We search 12 crystals of space group Pm that contain silicon for one with a lattice parameter b of 3.762 Å within 0.030 Å, calculating the lattice parameter b with WC in SIESTA 5.4.2 for one candidate at a time.

We list the known mean atomic mass of all candidates below.

```
candidate,mean atomic mass (u)
ScVSiGe,49
NiPdSiGe,66
TiPt4Si3,114
Hf2TiSiO8,47
Co2Ni2Si3Ge,49
HfTi3Si3Ge,60
Ti3Si3N8,24
ZnIn6SiN8,56
ZnAl6SiN8,23
Zr3Nb5Si8,60
ZnGa6SiN8,39
NiPtSiGe,89
```

Earlier results for crystals of space group Pm that contain silicon show that those with a higher mean atomic mass mostly have a larger lattice parameter b, and this trend guides the choice among the candidates.

For NiPdSiGe, the first candidate, we obtain a lattice parameter b of 3.429 Å.

To bring the value up, we select NiPtSiGe, whose mean atomic mass of 89 u is higher, and obtain 3.531 Å.

Being below the target, this points to a crystal with a higher mean atomic mass, and TiPt4Si3, at 114 u, yields 3.749 Å.

With 3.749 Å, TiPt4Si3 satisfies the target of 3.762 Å, and the search ends after three runs.